**Reaching a chosen minimum direct gap in TiSi2O6 (C2) by adjusting biaxial strain in the (001) plane**

Calculations with PBEsol in VASP are used to determine the biaxial strain in the (001) plane at which the minimum direct gap of TiSi2O6 (C2) comes to 4.382 eV, within a tolerance of 0.008 eV. The settings available for the runs are limited to -1.6, -0.8, 0, +0.8 and +1.6 %.

A first calculation at −0.8 % returns 4.358 eV. This is too low, and a single run does not tell us which way to move, so a second run is made at +0.8 %. It gives 4.285 eV.

A linear estimate from the last two runs places the target at roughly −1.33 %, so the next run is at the nearest available setting, −1.6 %. It gives 4.396 eV. No available setting reaches the target. The two neighbouring settings −1.6 % and −0.8 % bracket 4.382 eV, yet both results miss it by more than the tolerance. Of these, −1.6 % comes closest with 4.396 eV, and a linear interpolation places the target at about −1.31 %.

To close this part, the table below summarizes every run in the sequence in which it was carried out.

| strain (%) | minimum direct gap (eV) |
|---|---|
| −0.8 | 4.358 |
| 0.8 | 4.285 |
| −1.6 | 4.396 |